# Finding the strain along [001] under uniaxial stress that gives Pb11Bi (Pmm2) a chosen transverse strain

The aim is to find the strain along [001] under uniaxial stress at which Pb11Bi (Pmm2) has a transverse strain of 0.33 %, within 0.06 %. The runs use PET-MAD-S 1.6 in UPET 0.3.1. Calculations are available only at -1.6, -0.8, +0.8 and +1.6 %.

The search starts at +0.8 %. This gives -0.27 %. The result so far was too low. Since a crystal that is stretched in one direction usually shrinks across it, the next run used -0.8 %. It gave 0.32 %. This is close enough to the target. The search took two runs in all.